The question here is at which strain along [1-100] under uniaxial stress the mean nearest-neighbour distance of SrGa2 (P6/mmm) reaches 2.8050 Å, within 0.0008 Å, and we answer it with PBEsol calculations in VASP. Only the settings 0, +1.5, +3 and +4.5 % are available for runs, so the search is limited to these.

A first run at 0 % comes out at 2.7897 Å. Our current value is too low. Physics points the way here: stretching a crystal usually moves its atoms apart. Following that, we moved to +3 % and obtained 2.8003 Å. A straight line through the last two runs reaches the target at about +4.3 %. The nearest available setting is +4.5 %, and it gives 2.8054 Å. This meets the tolerance, and the search is finished.